# Finding the biaxial strain in the (001) plane that gives CdSiAs2 (I-42d) its wanted minimum direct gap

For CdSiAs2 (I-42d), we search for the biaxial strain in the (001) plane that brings the minimum direct gap to 0.43 eV, within 0.02 eV. Each run uses PBE+D3(BJ) in CP2K 2026.2. Only the settings 0, +1.5, +3 and +4.5 % are available for a run, and the search stays within them.

The search begins at 0 %, which gives 0.58 eV. The search starts at the end of the available range, but the value there is too high. As a result, every remaining candidate lies on one side, and +1.5 % comes next. It yields 0.44 eV. That is close enough to the target of 0.43 eV, and the search ends here.